### Tuning the mean nearest-neighbour distance of GeSnSb4Te8 (Cm) through the biaxial strain in the (100) plane

This section asks which biaxial strain in the (100) plane gives GeSnSb4Te8 (Cm) a mean nearest-neighbour distance of 2.978 Å, within 0.001 Å. Each run is a PBE+D3(BJ) calculation in VASP. The choice is restricted to the settings -1.5, -1, -0.5 and 0 %, since runs are possible at these values only.

A first calculation at -1 % yields 2.972 Å.

So far the value is too low. Since stretching a crystal usually moves its atoms apart, the next run moves to the side that this points to, with -0.5 %, and gives 2.978 Å.

With the result inside the tolerance around the target of 2.978 Å, the search is complete.